**Which of the crystals of space group P6_3/mmc that contain oxygen has the required volume per atom**

This search goes through 13 crystals of space group P6_3/mmc that contain oxygen one at a time, calculating the volume per atom with PBEsol in SIESTA 5.4.2, until one reaches 15.7 Å³ within 0.3 Å³.

Known values of the mean atomic mass for the candidates are as follows.

| candidate | mean atomic mass (u) |
|---|---|
| ScInO3 | 41.55 |
| GaBiO3 | 65.34 |
| InAgO2 | 63.67 |
| AlAuO2 | 63.99 |
| ScAgO2 | 46.21 |
| TlCuO2 | 74.98 |
| YAuO2 | 79.47 |
| GaAgO2 | 52.40 |
| ZnO | 40.69 |
| SnO2 | 50.24 |
| AlAgO2 | 41.71 |
| AlInO3 | 37.96 |
| AgBiO2 | 87.21 |

The choice is guided by earlier results for crystals of space group P6_3/mmc that contain oxygen: in these, a higher mean atomic mass usually comes with a larger volume per atom.

1. For ZnO, the first candidate, the volume per atom is 11.2 Å³.
2. Too low. A higher mean atomic mass should help, so GaAgO2 (52.40 u) comes next, giving 12.1 Å³.
3. The value is too low, so the next candidate, AlAuO2, has a higher mean atomic mass (63.99 u). It yields 11.2 Å³.
4. The rule of thumb fails for AlAuO2, whose result moved away from the target. Clearly the mean atomic mass is not the whole story, and the search continues. Since the value falls short, we chose YAuO2, with a higher mean atomic mass of 79.47 u, and obtained 16.3 Å³.
5. Linearly, the target should lie at a mean atomic mass of about 77.65 u. The nearest remaining crystal is TlCuO2 (74.98 u), which gives 15.5 Å³.

This is the crystal sought, so the search ends here.